# Choosing the biaxial strain in the plane normal to [110] that gives Sn (diamond) a target pressure

Suppose we need Sn (diamond) with a pressure of 1.2 GPa, within 0.5 GPa. Which biaxial strain in the plane normal to [110] achieves this? Calculations with PBE in the unnamed code will tell. Calculations are available only at the following settings: -4.41, +0.2, +0.92 and +4.93 %.

We begin at -4.41 % and obtain 2.3 GPa.

The value so far is too high. Because stretching a crystal lowers the pressure in it, the next setting should lie on the side this indicates, so we try +0.2 %. It gives -0.1 GPa.

Here the search ends without success. The results for -4.41 % and +0.2 %, two neighbouring settings, bracket the target of 1.2 GPa, and neither is close enough. We report -4.41 % as the closest, with 2.3 GPa. A straight line between the two would reach the target at about -2.30 %.